# Finding a crystal with a given ionisation energy among films with (010) faces

Among 11 films with (010) faces, we looked for a crystal whose ionisation energy came to 5.005 eV, to within 0.060 eV, running HSE06@PBE in GPAW 26.7.0 for one candidate at a time. The geometries came from an earlier relaxation with PBE.

Earlier calculations had already given us the band gap of all the candidates. They are listed here.

```
candidate,crystal structure,film,band gap (eV)
GeSnN2(010),Ima2,7.8 Å,1.9
Ga3AlN4(010),Cm,8.0 Å,3.1
Ga2S3(010),Cc,9.8 Å,2.8
LiPbIO(010),C2/m,6.1 Å,3.7
AlAgTeSe(010),Cc,13.2 Å,2.3
Pb3TeSeS(010),Imm2,6.3 Å,1.7
AlBN2(010),Cm,4.1 Å,2.6
YAl3N4(010),Cm,8.2 Å,3.0
Zn2SeS(010),Pmc2_1,20.5 Å,2.6
Cd3Te2Se(010),Imm2,6.9 Å,2.2
Ge2SnTe2S(010),Cm,8.4 Å,1.2
```

We relied on a trend from earlier results for films with (010) faces: a larger band gap mostly came with a higher ionisation energy. We started with YAl3N4(010), which gave 5.134 eV. It was too high, so we went for a crystal with a smaller band gap. That was Ga2S3(010), at 2.8 eV, and it came out at 6.938 eV. Against the rule, Ga2S3(010) ended up further from the target, a reminder that band gap was not everything. We carried on. Since the result was above the target, we moved to a smaller band gap and took Ge2SnTe2S(010) (1.2 eV), which gave 5.034 eV. This was the crystal we wanted, so we stopped there.